## Dependence of the density of GeSnO4 (Pmn2_1) on biaxial strain in the (010) plane

Target: density of GeSnO4 (Pmn2_1) equal to 6.53 g/cm³ ± 0.01 g/cm³, varying the biaxial strain in the (010) plane. Method: WC, run in SIESTA 5.4.2. Runs can be performed at -3, -2, -1 and 0 %, and at no other setting.

Starting at 0 %, the result is 6.36 g/cm³. The setting −1 % is chosen next, since the value so far is too low and stretching a crystal usually lowers its density. The calculation at −1 % gives 6.41 g/cm³. The linear estimate based on the last two runs is −3.4 %. At −3 %, the nearest setting available, the result is 6.53 g/cm³. The result, 6.53 g/cm³ at −3 %, lies within the tolerance. The search ends after three runs.